To find the thickness of a film with (110) faces giving PbSe (rock salt) a minimum direct gap of 0.992 eV (tolerance 0.060 eV), a series of LDA calculations was run in Quantum ESPRESSO. Only the settings 4.4, 8.7, 13.1 and 17.4 Å can be run.

The search starts at 4.4 Å, with a result of 1.666 eV. The first run used a setting at one end of the range, and its result was too high. Only settings on one side of it remain, so 13.1 Å is run next. It gives 0.702 eV. The runs at 4.4 Å and 13.1 Å enclose the target. The intermediate setting 8.7 Å gives 1.008 eV. This meets the target of 0.992 eV within the tolerance, and the search stops here.